I want the biaxial strain in the (100) plane at which Zn2BrN (Pnma) has a strain normal to the plane of −0.89 %, to within 0.20 %. To find it, I run MACE-MPA-0+D3(BJ) calculations in MACE. The settings available to me are -2.4, -1.2, +1.2 and +2.4 %, and nothing in between.

Starting at −2.4 %, I get 2.07 %. So far the value is too high. From physics, a crystal that is stretched in a plane usually gets thinner across it. I therefore continue with +1.2 %, and the result is −0.97 %. With this I have met the target of −0.89 % after two runs. I estimate by interpolation between the runs that exactly −0.89 % corresponds to about +1.11 %.